Calculations with VASP 6.6.1 at the r2SCAN level were used to find the biaxial strain in the (100) plane for which the mean nearest-neighbour distance of Si7C (Amm2) lies within 0.0020 Å of 2.1297 Å. Only a fixed set of settings could be run, namely -1.2, 0, +1.2 and +2.4 %.

The starting point was +2.4 %, where the value came out as 2.1723 Å.

The last result was too high, and because stretching a crystal usually moves its atoms apart, the following run used 0 %. It returned 2.1431 Å.

According to a linear estimate, the target lies at about -1.1 %. The run at -1.2 %, as close to this as the settings allow, gave 2.1297 Å.

This is within the tolerance, so the search ended there after three runs.